### Finding the strain along [110] under uniaxial stress that gives CaY (CsCl type) a chosen volume per atom

In this example we want to find the strain along [110] under uniaxial stress at which the volume per atom of CaY (CsCl type) comes to 35.536 Å³, within 0.010 Å³. We answer this with calculations using PBE in CP2K 2026.2. Only -3, -2, -1 and 0 % are available as settings for the runs, and any answer must be chosen from among them.

A first run at 0 % gives us 35.791 Å³.
With a value that is too high, we can use what physics tells us to pick the next setting. In this case stretching a crystal usually gives it more volume, which points toward -2 %, and that setting gives 35.593 Å³.
The last two runs define a straight line that crosses the target at around -2.6 %. At -3 %, the closest setting to that, the result is 35.532 Å³.
This is close enough to 35.536 Å³ to count as a match, so no further runs are needed. In total we made three runs.

All the runs from this walk-through are gathered in the next table, listed from first to last.

| strain (%) | volume per atom (Å³) |
|---|---|
| 0 | 35.791 |
| -2 | 35.593 |
| -3 | 35.532 |